For Ti5Se4 (I4/m), we want a density of 5.6 g/cm³ (within 0.1 g/cm³) and ask which share of Se replaced by S gives it. Calculations with r2SCAN in VASP were used to find out. Only the settings 0, 25, 50, 75 and 100 % were possible for the runs.

The first run, at 50 %, gives 4.9 g/cm³. That falls short of the target. To find out which direction helps, we made a second run at 0 % and got 5.6 g/cm³. We stopped here, since this result is within the tolerance. In total the search took two runs.